The aim of this part of the work was to locate the biaxial strain in the (0001) plane for which the density of states near the Fermi level of Co5CuPt2 (P3m1) equals 0.85 states/eV per atom within a tolerance of 0.01 states/eV per atom. The calculations were carried out with r2SCAN in VASP. All calculations were performed on structures that had previously been relaxed with PBEsol. Since runs are possible only at 0, +0.5, +1 and +1.5 %, the answer is restricted to these values.

At 0 %, the initial run gives 0.76 states/eV per atom. The opening run used an extreme setting and fell short of the target. This left settings on only one side to test, so +1 % was tried next and yielded 0.82 states/eV per atom.

From a linear estimate through the previous two runs, the target should lie at about +1.50 %. The closest setting that can be used is +1.5 %, and it gives 0.85 states/eV per atom. The result is thus within the tolerance, and the search concluded after three runs in total.